Finding the pressure that gives GaAl3N4 (P-43m) a chosen isotopically pure lattice thermal conductivity at 300 K

The isotopically pure lattice thermal conductivity at 300 K of GaAl3N4 (P-43m) is to be brought to 155.6 W/(m K), within 3.0 W/(m K), by a suitable choice of pressure. The calculations use PBEsol in Quantum ESPRESSO. Only the settings 0, 5, 10 and 20 GPa are available for runs.

The result of the first run, at 5 GPa, is 141.1 W/(m K). With the result too low and only one point so far, a second run at 10 GPa is needed. It yields 156.1 W/(m K).

This is within the tolerance of the target, so the search ends after two runs. Between the runs, the value would equal 155.6 W/(m K) at roughly 9.83 GPa.